Here the search runs over 16 crystals of four elements. The aim is an effective hole mass of 2.21 mₑ, within 0.08 mₑ, and each candidate is calculated separately with PBEsol in VASP.

Previous calculations provide the band gap for all candidates. They are shown in the table that follows.

```json
[
  {"candidate": "NaPCO (R3m)", "band gap (eV)": 2.51},
  {"candidate": "BaTiSO2 (Pmm2)", "band gap (eV)": 1.38},
  {"candidate": "LiLaW2S8 (I-4)", "band gap (eV)": 0.88},
  {"candidate": "AlB3P2N2 (R3m)", "band gap (eV)": 0.61},
  {"candidate": "Mg4HfSiO8 (F-43m)", "band gap (eV)": 4.24},
  {"candidate": "Zr2HfGeO8 (P-4m2)", "band gap (eV)": 1.11},
  {"candidate": "Sc2AlInN4 (Cmmm)", "band gap (eV)": 0.83},
  {"candidate": "GaIn5As2P4 (P1)", "band gap (eV)": 0.38},
  {"candidate": "BaSrHf2O6 (Fm-3m)", "band gap (eV)": 3.59},
  {"candidate": "Mg2AlCuSe4 (I-42m)", "band gap (eV)": 1.38},
  {"candidate": "Cd3Pb3SeS5 (P3m1)", "band gap (eV)": 0.52},
  {"candidate": "ZrSn2Pb3O9 (Amm2)", "band gap (eV)": 2.45},
  {"candidate": "GaTlBi2O6 (P-6m2)", "band gap (eV)": 1.19},
  {"candidate": "LaAl2BiO6 (P4_2/mcm)", "band gap (eV)": 2.85},
  {"candidate": "ScAg2BiS4 (P2/m)", "band gap (eV)": 0.56},
  {"candidate": "Cd6TeSe3S2 (P31m)", "band gap (eV)": 0.72}
]
```

For crystals of four elements, previous results indicate that the band gap and the effective hole mass tend to rise together, those with a larger band gap mostly having a larger effective hole mass. We use this to pick candidates.

First we calculate Sc2AlInN4, which gives 0.29 mₑ.

Since the value is too low, the next candidate is Mg4HfSiO8, with a larger band gap of 4.24 eV. Its result is 2.66 mₑ.

By a linear estimate the target should lie at a band gap of about 3.59 eV. No remaining candidate is closer than BaSrHf2O6, at 3.59 eV, and its result is 1.18 mₑ.

Taken as a whole, the search leads to a plain conclusion. According to both the results and the rule that steered the search, a crystal meeting the target of 2.21 mₑ would need a band gap between 3.59 eV and 4.24 eV. None of the remaining candidates has a band gap in that range, so no further run followed the three runs already made. Of the crystals computed, Mg4HfSiO8 came closest, with 2.66 mₑ.